Search over strain along [010] under uniaxial stress for a given volume per atom of Al2InAuP4 (Pmm2)

This part of the data set records a search for the strain along [010] under uniaxial stress that brings the volume per atom of Al2InAuP4 (Pmm2) to 22.017 Å³, to within 0.010 Å³, using calculations with MACE-MPA-0 in MACE. Calculations in this data set can be run only at -2.4, -1.6, -0.8 and 0 %, and no intermediate settings are available.

Starting at 0 %, the value obtained is 22.216 Å³. The value so far was too high, and since stretching a crystal usually gives it more volume, the search moved to -1.6 %, which gave 22.082 Å³.

Drawing a straight line through the two most recent results puts the target at about -2.38 %. The closest setting that can be used is -2.4 %, which gives 22.014 Å³. The result falls within the tolerance around the target 22.017 Å³, which ended the search after three runs.